On the biaxial strain in the (0001) plane required for a given volume per atom of TaSe2 (CdI2 type)

The aim is to find the biaxial strain in the (0001) plane at which the volume per atom of TaSe2 (CdI2 type) equals 20.11 Å³, within a tolerance of 0.06 Å³. The calculations use LDA in SIESTA 5.4.2. The set of settings at which calculations were possible is limited to -4.5, -3, -1.5 and 0 %.

The search begins at 0 %, where the value obtained is 20.53 Å³.

The search has so far produced a value that is too high. As stretching a crystal usually gives it more volume, the next run is made at -1.5 %, which returns 20.11 Å³. The target is thus reached within the tolerance, and the search ends here.